The question is this. At which pressure does the lattice parameter b of Mn2CoNi (Pmmm) reach 3.5479 Å, within 0.0040 Å? We answer it with calculations using MEAM in LAMMPS. Not every setting can be computed. The runs are limited to 0, 4, 8 and 12 GPa.

A first calculation at 8 GPa gives 3.4920 Å. Here the result is too low. Since pressure usually shortens the lattice parameters, we can tell where to look rather than guess. The next run uses 0 GPa, and it yields 3.5467 Å. The result lies within the tolerance, so no further runs are needed.